Aim of this experiment: find the biaxial strain in the (110) plane that brings the minimum direct gap of SiGe (zinc blende) to 1.71 eV (tolerance 0.03 eV). Method: PBEsol, as implemented in Quantum ESPRESSO. Each run must use one of the settings -1, 0, +1 and +2 %. Other settings are not available.

At 0 %, the first calculation gives 1.63 eV. That is too low. With one run we cannot tell which way to go, so a second run is made at +1 %. It gives 1.37 eV. Since the result moved away from the target, we switch sides and run at -1 %, which yields 1.70 eV. This lies within the tolerance around the target of 1.71 eV, so the search ends after three runs.